## Setting the ionisation energy of YbH2 (Pnma) with the thickness of a film with (110) faces: a worked example

Which thickness of a film with (110) faces gives YbH2 (Pnma) an ionisation energy of 4.673 eV? We accept any result within 0.020 eV. To find out, we run r2SCAN calculations in VASP. All structures had been relaxed in advance. That relaxation used PBEsol, a different method. Only the following settings can be chosen for a run: 4.4, 5.9, 7.4 and 8.9 Å.

We begin at 8.9 Å. The first run gives 5.070 eV. The first run sat at one end of the range of settings, and its result came out too high. That leaves settings on one side only. The next run, at 5.9 Å, gives 4.675 eV. This value lies within the tolerance. The search ends after two runs.